This search goes through 9 crystals of space group R-3m that contain bromine to find one with a minimum direct gap of 3.769 eV, within 0.100 eV. Candidates are calculated one by one with PBEsol, using Quantum ESPRESSO 7.5. The table below lists the formation energy for each candidate. These values come from earlier calculations.

```json
[
  {"candidate": "Cs3RbI2Br2", "formation energy (eV/atom)": -1.792},
  {"candidate": "K5Br2Cl3", "formation energy (eV/atom)": -1.946},
  {"candidate": "K5BrCl4", "formation energy (eV/atom)": -1.976},
  {"candidate": "Li5BrCl4", "formation energy (eV/atom)": -1.845},
  {"candidate": "Ba10As5Br4Cl", "formation energy (eV/atom)": -1.682},
  {"candidate": "Li4BrN", "formation energy (eV/atom)": -0.858},
  {"candidate": "Ba10P5Br4Cl", "formation energy (eV/atom)": -1.659},
  {"candidate": "Na5BrCl4", "formation energy (eV/atom)": -1.819},
  {"candidate": "Ba10Br4N5Cl", "formation energy (eV/atom)": -1.360}
]
```

To decide which candidate to try, we use what is known about crystals of space group R-3m that contain bromine. Earlier results show that those with a higher formation energy mostly have a smaller minimum direct gap.

1. First, Na5BrCl4 is calculated. The result is a minimum direct gap of 4.138 eV.
2. To lower the result, we choose a higher formation energy. The candidate Cs3RbI2Br2 (-1.792 eV/atom) gives 3.807 eV.

No further crystals need to be checked, because this result is within the tolerance. This crystal is the one that was looked for.